Finding a crystal with a given effective hole mass among crystals of space group C2/m

Goal: an effective hole mass of 1.55 mₑ, within 0.10 mₑ. Candidates: 13 crystals of space group C2/m. Method: PBEsol in VASP 6.6.1, one candidate per run.

Earlier calculations give the minimum direct gap of each candidate. The table lists them.

| candidate | minimum direct gap (eV) |
|---|---|
| HfCu2Se3 | 0.56 |
| Al3BN4 | 3.14 |
| HfSi3O8 | 3.39 |
| Bi4INO4 | 0.32 |
| Y6AlGaN8 | 0.74 |
| GeSn3O8 | 0.88 |
| Ru3OsAs8 | 0.67 |
| Ga4SnO8 | 2.13 |
| Be3CdF8 | 5.19 |
| LiCu7O4 | 0.92 |
| Y3Al4N7 | 1.76 |
| Y3Ga4N7 | 1.73 |
| GaInSe3 | 1.04 |

The rule for crystals of space group C2/m is simple. A larger minimum direct gap mostly comes with a larger effective hole mass. So minimum direct gap guides the search. First candidate: Bi4INO4. Result: 1.01 mₑ. This is too low, so we need a larger minimum direct gap. GaInSe3 has 1.04 eV. Its result is 0.54 mₑ. GaInSe3 went the wrong way, against the rule of thumb. The minimum direct gap alone does not decide the result. We continue. We are below the target. Next is Al3BN4, with a larger minimum direct gap of 3.14 eV. Its result is 0.86 mₑ. Below the target. The next candidate, HfSi3O8, has a larger minimum direct gap of 3.39 eV. It gives 1.53 mₑ. So this is the crystal we wanted. It meets 1.55 mₑ.